Among 10 crystals that contain magnesium, which has a maximum zone-centre phonon frequency without LO shift of 266 cm⁻¹? We accept a deviation of 10 cm⁻¹. The maximum zone-centre phonon frequency without LO shift comes from PET-OMAD-S calculations in UPET, one candidate at a time. The table gives the known mean atomic mass of each candidate.

| candidate | structure | mean atomic mass (u) |
|---|---|---|
| MgAg | CsCl type | 66.09 |
| MgAl2GeC | P3m1 | 32.58 |
| MgZnW2O8 | P2 | 48.78 |
| Mg3W2 | Fmmm | 88.12 |
| Mg3Ir | P6_3/mmc | 66.28 |
| MgCdSn2PbS5 | I4mm | 74.16 |
| Cs2Mg5Sn3 | I4/mmm | 74.35 |
| Na2MgSnSe3S | Cm | 57.25 |
| Li2Mg3As2S | P4/mmm | 33.59 |
| LaMg | CsCl type | 81.61 |

For crystals that contain magnesium, earlier results show that a higher mean atomic mass mostly goes with a lower maximum zone-centre phonon frequency without LO shift. This guides the choice.

1. LaMg is tried first. Its maximum zone-centre phonon frequency without LO shift is 191 cm⁻¹.
2. That is too low. So we take a crystal with a lower mean atomic mass: Cs2Mg5Sn3, at 74.35 u. It gives 260 cm⁻¹.

So this crystal is the one. The search took two runs.